## Selection of a crystal by elastic constant C13 from crystals that contain nitrogen

Which of 14 crystals that contain nitrogen has an elastic constant C13 of 79.5 GPa, within 5.0 GPa? The elastic constant C13 is calculated with PBE in VASP, one candidate at a time. Each candidate has a volume per atom from earlier calculations. These are listed below.

| candidate | volume per atom (Å³) |
|---|---|
| YAlN2 (P-6m2) | 14.164 |
| Li2PbAsN (P4/mmm) | 16.428 |
| Lu2PN (P4/mmm) | 17.529 |
| ScAl2GaN4 (P3m1) | 11.890 |
| YSc2AlN4 (R3m) | 11.550 |
| MgZn2N2 (P-3m1) | 11.268 |
| Al2GaB2N5 (R3m) | 8.998 |
| Al3AsPN (P3m1) | 17.987 |
| MgSnN2 (P3m1) | 14.442 |
| Hf3Si3N8 (R3) | 11.844 |
| TaWMoN3 (R3) | 10.508 |
| Zr2TaNbN4 (P-6m2) | 11.365 |
| Ca2NF (P-3m1) | 16.130 |
| ScInN2 (P-4m2) | 15.342 |

The search is guided by earlier results for crystals that contain nitrogen, in which a larger volume per atom mostly came with a lower elastic constant C13.

The first candidate is Al3AsPN. Its elastic constant C13 comes out as 52.0 GPa. Since the value is below the target, the search moves to a smaller volume per atom. Li2PbAsN, at 16.428 Å³, yields 28.3 GPa. The result for Li2PbAsN moved away from the target, against the rule of thumb. The volume per atom alone does not decide the outcome. The search continues. Since the value is below the target, the search moves to a smaller volume per atom. YAlN2, at 14.164 Å³, yields 81.7 GPa. The crystal meets the criterion, so no further candidate is needed. Total: three runs.